### Matching a required density of Zr2NbO6 (P-3m1) through the biaxial strain in the (0001) plane

For Zr2NbO6 (P-3m1), the biaxial strain in the (0001) plane was varied to bring the density to 6.314 g/cm³, within 0.008 g/cm³. Each run was an r2SCAN calculation in VASP 6.6.1. We were able to run the calculations at 0, +1.2, +2.4 and +3.6 % and at no other settings.

The first run, at 0 %, gave 6.368 g/cm³. At this point the value was too high. From physics, stretching a crystal usually lowers its density. Following this, +2.4 % was run next and gave 6.261 g/cm³.

A linear estimate from the last two runs put the target at about +1.2 %. The closest setting available was +1.2 %, and the run there gave 6.315 g/cm³. Since this lay within the tolerance, no further runs were needed, and three runs had been made in total.